Suppose we want a crystal with a work function of 4.801 eV, give or take 0.050 eV, among 12 films with (110) faces that contain tantalum. We calculate the work function of the candidates one by one with PBE, using VASP.

The table below lists the mean nearest-neighbour distance for each candidate, taken from earlier calculations.

```
candidate        crystal structure                     film  mean nearest-neighbour distance (Å)
Ta2W3(110)                       –  11 Å, Ta at the surface                               2.7532
TiTa(110)                CsCl type                   11.6 Å                               2.7384
HfTaNbC3(110)                 I4mm                    6.8 Å                               2.1867
Ta2W(110)                   P4/mmm                    4.6 Å                               2.6627
Ta(110)                        bcc                    7.0 Å                               2.8097
TaB(110)                 rock salt                   11.4 Å                               2.2579
Ta3Co2Mo(110)                 Fmm2                    6.4 Å                               2.5037
TaW(110)                 CsCl type                    6.9 Å                               2.7769
TaMo(110)                        –   9 Å, Mo at the surface                               2.6595
Ta2Nb3(110)                      –  12 Å, Ta at the surface                               2.8007
Zr2Ta5B7(110)                    –  11 Å, Zr at the surface                               2.2905
HfTaNb2Tc4(110)                  –   9 Å, Hf at the surface                               2.6831
```

To choose among the candidates, we relied on a trend seen in earlier results for films with (110) faces that contain tantalum: a larger mean nearest-neighbour distance mostly goes with a larger work function.

First we calculate HfTaNb2Tc4(110), which gives 4.448 eV.

That is too low. The next candidate should have a larger mean nearest-neighbour distance, so we choose Ta2Nb3(110), with 2.8007 Å, and obtain 4.734 eV.

This is too low, so we next take a crystal with a larger mean nearest-neighbour distance: Ta(110), whose mean nearest-neighbour distance is 2.8097 Å. It gives 4.783 eV.

So this is the crystal that was sought, and the search ends at this point.